At which share of Sc replaced by In does the Grüneisen parameter of ScN (rock salt) come to 2.114, within 0.010? Calculations with PBEsol, performed in VASP, are used to answer this. Only the following settings can be evaluated: 0, 25, 50, 75 and 100 %.

The search begins at 25 %, which gives 1.872. With the value too low and only one run available, the correct direction is unknown. A run at 75 % gives 2.094. The last step went in the right direction but not far enough. The next run, at 100 %, gives 2.149. The target of 2.114 lies between the results for the neighbouring settings 75 % and 100 %, but neither result is within the tolerance. The closest is 75 %, with 2.094. A straight line between the two results reaches the target at about 84 %.

A summary of the runs, arranged in the order in which they were made, is given in the following table.

| share replaced (%) | Grüneisen parameter at 300 K |
|---|---|
| 25 | 1.872 |
| 75 | 2.094 |
| 100 | 2.149 |